# Search over share of As replaced by Sn for the target lattice parameter a of As2S3 (C2/m)

For As2S3 (C2/m), the share of As replaced by Sn is varied until the lattice parameter a equals 13.32 Å within 0.01 Å. Each run is an r2SCAN+D3(BJ) calculation in VASP. The accessible settings are limited to 0, 8.33, 12.5 and 25 %.

Run 1 at 12.5 %: 13.17 Å.

This is below the target. One run does not show which direction to go, so a second run is made at 0 %. It gives 13.32 Å.

This satisfies the tolerance, so no further runs are needed. Total: two runs.